Among 14 sheets that contain molybdenum, the aim was to find one with an energy above the bulk of 0.58 J/m², within 0.01 J/m². Each candidate was calculated separately with SevenNet-0+D3(BJ) in SevenNet 0.13.0.

The following table gives the layer spacing of the candidates, which had been calculated earlier.

| candidate | form | layer spacing (Å) |
|---|---|---|
| WMoS4 | 2 layers | 5.9269 |
| MoSe2 | 3 layers | 6.4091 |
| MoTeSe | 3 layers | 6.7359 |
| W2MoSeS5 | 2 layers | 6.0437 |
| WMoSe4 | 2 layers | 6.3877 |
| W2MoSe3S3 | 2 layers | 6.1941 |
| W3MoS8 | 2 layers | 6.0042 |
| WMoSeS3 | 2 layers | 6.0625 |
| W2MoS6 | 2 layers | 5.9881 |
| MoS2 | 2 layers | 5.8605 |
| MoTeS | 5 layers | 6.3579 |
| MoSeS | 3 layers | 6.1244 |
| WMoTe4 | 2 layers | 6.8534 |
| Mo4Se5S3 | 2 layers | 6.2559 |

For sheets that contain molybdenum, earlier results had shown that a larger layer spacing mostly went with a higher energy above the bulk. The next candidate was chosen with this in mind. The search began with MoSe2. Its energy above the bulk came out as 0.54 J/m². To bring the value up, a candidate with a larger layer spacing was needed. The choice was MoTeSe, at 6.7359 Å, and its result was 0.58 J/m². The result was within the tolerance, so this crystal was the one looked for.